**Setting the shear strain between [110] and [001] to obtain a given mean nearest-neighbour distance for La2CuPdSb4 (P-4m2)**

We ask at which shear strain between [110] and [001] the mean nearest-neighbour distance of La2CuPdSb4 (P-4m2) reaches 2.929 Å within 0.002 Å, and answer this with PBEsol calculations in VASP. We compute this quantity only at 0, +1.5, +3 and +4.5 %.

A first calculation at +3 % gives 2.903 Å. A second run at +4.5 % gives 2.887 Å. It is needed because the first value is too low and one run does not show which way to move. A linear estimate from the last two runs puts the target near +0.6 %, so we run at 0 %, the closest available setting, and obtain 2.930 Å. With this value inside the tolerance around the target of 2.929 Å, the search concludes.